Using GPAW with rSCAN, 14 crystals that contain sulfur are screened one at a time for a band gap of 2.38 eV, within 0.10 eV. Relaxation of the crystal structures had been carried out with PBEsol beforehand. Known values of mean atomic mass for all candidates are given in the following table.

| candidate | mean atomic mass (u) |
|---|---|
| Ca2SeS (P4/mmm) | 47.8 |
| GeS2 (I-42d) | 45.6 |
| Li8S3O (Pm-3m) | 14.0 |
| Hg2SeS (P3m1) | 128.1 |
| Sn4SeS7 (R3m) | 64.9 |
| Rb2S (antifluorite) | 67.7 |
| ZnCd2HgS4 (Amm2) | 77.4 |
| ZnCd2SeS2 (Imm2) | 72.2 |
| Hg2PbSeS2 (I-4m2) | 125.2 |
| In2CS (R3m) | 68.4 |
| BaNiS2 (P4/nmm) | 65.0 |
| Ge4TeSeS2 (Cm) | 70.2 |
| Ba2SO (R-3m) | 80.7 |
| Si2SnS3O3 (P1) | 35.5 |

Guided by earlier results for crystals that contain sulfur, where a higher mean atomic mass mostly came with a smaller band gap, the search picks candidates accordingly.

The first candidate is Hg2SeS, and its band gap comes out as 0.00 eV. Since the result falls short, Sn4SeS7 is chosen for its lower mean atomic mass of 64.9 u. Result: 1.21 eV. That is too low, so a crystal with a lower mean atomic mass is next: Si2SnS3O3, with a mean atomic mass of 35.5 u. It gives 2.38 eV. That matches the target of 2.38 eV, and the search ends after three runs.